The aim is the pressure at which the lattice parameter c of AlGa3O6 (Cm) comes to 5.813 Å, within 0.004 Å. The runs use PBE in Quantum ESPRESSO 7.5. Only the settings 0, 2.5, 5, 7.5 and 10 GPa can be computed.

Starting at 10 GPa, the value is 5.760 Å.

The current value is too low, and pressure usually shortens the lattice parameters. This points to 5 GPa as the next setting. It gives 5.794 Å.

Drawing a straight line through the last two points puts the target near 2.2 GPa. At 2.5 GPa, the nearest available setting, the value is 5.814 Å.

The result lies close enough to 5.813 Å, within the tolerance, and the search is complete.